The task is to find the biaxial strain in the (010) plane at which LaLuAl2O6 (Pmma) has a volume per atom of 10.294 Å³, within 0.030 Å³, using SevenNet-0 in SevenNet. Calculations are available only at the following settings: -3.6, -2.4, -1.2 and 0 %.

A first run is made at 0 %. It gives 10.641 Å³. The result is too high, and because stretching a crystal usually gives it more volume, the next setting is -2.4 %. It yields 10.295 Å³. The result meets the target of 10.294 Å³ within the tolerance, so no further run is needed. The search took two runs.